To see at which biaxial strain in the (0001) plane Si3SnC4 (P3m1) attains an electronic permittivity of 7.867, within 0.010, we run a sequence of calculations with PBEsol in the unnamed code. It is worth stating the constraint explicitly: the only settings available for runs are -3, -1.5, 0, +1.5 and +3 %.

The first calculation is done at -1.5 %. It gives 7.805. We are too low, but one run does not show which direction raises the value. A second run at +1.5 % gives 7.912. A straight line through the last two runs reaches the target at about +0.2 %. The nearest available setting is 0 %, and it gives 7.842. So the search stops short. The results for 0 % and +1.5 %, which are adjacent settings, bracket the target of 7.867, but neither is close enough. Of the two, 0 % comes nearer, at 7.842. Drawing a straight line between them, the target would be reached at about +0.5 %.

For reference, all of these runs are collected here in the order they were carried out.

| strain (%) | electronic relative permittivity |
|---|---|
| -1.5 | 7.805 |
| 1.5 | 7.912 |
| 0 | 7.842 |